The question was which of these 10 films that contain tellurium has an ionisation energy of 5.8 eV, give or take 0.1 eV. I ran the candidates one by one with HSE06@PBE in GPAW 26.7.0. I didn't relax the structures with the method used here. They had been relaxed with PBEsol beforehand. Earlier calculations give the band gap for each candidate:

```
candidate          crystal structure    film  band gap (eV)
MgCd2Te3(010)                   Imm2  13.7 Å           2.35
Ge2TeS(11-20)                    R3m   8.0 Å           1.20
ZnTe(10-10)                 wurtzite   3.7 Å           3.06
MgZn2Te2Se(010)                 Imm2   8.6 Å           2.34
Pb3TeSeS(100)                   I4mm   8.7 Å           1.16
IrSbTe(010)                   Pca2_1  12.8 Å           0.91
MgCdTe2(110)                   I-42d   9.1 Å           2.73
Zn2Te3O8(001)                   C2/c  17.3 Å           4.82
ZnBe2CdTe3Se(010)                 Cm   8.2 Å           2.94
Ge5Te3S2(010)                     Cm   6.0 Å           0.90
```

Earlier results for films that contain tellurium show that those with a larger band gap mostly have a higher ionisation energy. I used that to pick the next candidate.

1. Ge5Te3S2(010) came first, with a result of 4.9 eV.
2. The value was too low, so the next candidate needed a larger band gap. MgCdTe2(110) has 2.73 eV. Its result was 6.0 eV.
3. A linear estimate from the last two results points to a band gap near 2.40 eV. The closest remaining candidate is MgCd2Te3(010) (2.35 eV). The result was 6.0 eV.
4. That is too high, so I picked a crystal with a smaller band gap: Ge2TeS(11-20), at 1.20 eV. It gave 5.0 eV.
5. From the last two results, a linear estimate suggests a band gap of about 2.12 eV. So I ran MgZn2Te2Se(010), whose band gap of 2.34 eV is closest. That gave 5.9 eV.

That matches 5.8 eV within the tolerance. This is the one. It took five runs.